The search looks among 11 crystals that contain sulfur for one with a Debye temperature of 148 K, to within 8 K. Candidates are calculated one after the other with PET-OMat-S in UPET. The candidates and their known mean atomic mass are as follows:

```json
[
  {"candidate": "CrAgS2 (R3m)", "mean atomic mass (u)": 56.00},
  {"candidate": "TiSn3Se2S6 (C2)", "mean atomic mass (u)": 62.86},
  {"candidate": "Hg3TeSeS (Imm2)", "mean atomic mass (u)": 140.07},
  {"candidate": "Zn4CdSe3S2 (R3m)", "mean atomic mass (u)": 67.50},
  {"candidate": "ZnCd5Se3S3 (P3m1)", "mean atomic mass (u)": 80.04},
  {"candidate": "MgZnCd2S4 (Cm)", "mean atomic mass (u)": 55.34},
  {"candidate": "Sn2PbSe2S (P-3m1)", "mean atomic mass (u)": 105.77},
  {"candidate": "MgSnS2 (P4/mmm)", "mean atomic mass (u)": 51.78},
  {"candidate": "Nb2Mo2SeS5 (Pm)", "mean atomic mass (u)": 61.70},
  {"candidate": "MgAu2SiS4 (Pmn2_1)", "mean atomic mass (u)": 71.82},
  {"candidate": "VCu3Se3S (R3m)", "mean atomic mass (u)": 63.82}
]
```

For crystals that contain sulfur, earlier results suggest that the Debye temperature is mostly lower where the mean atomic mass is higher. The choice of candidates follows this trend.

First, Zn4CdSe3S2 is calculated. Its Debye temperature is 269 K.

To bring the value down, a crystal with a higher mean atomic mass is chosen: Sn2PbSe2S, at 105.77 u. It gives 211 K.

The result is above the target. The next candidate, Hg3TeSeS, has a higher mean atomic mass of 140.07 u and gives 147 K.

Since the value is within the tolerance, this crystal is the answer, and no further crystals need to be checked.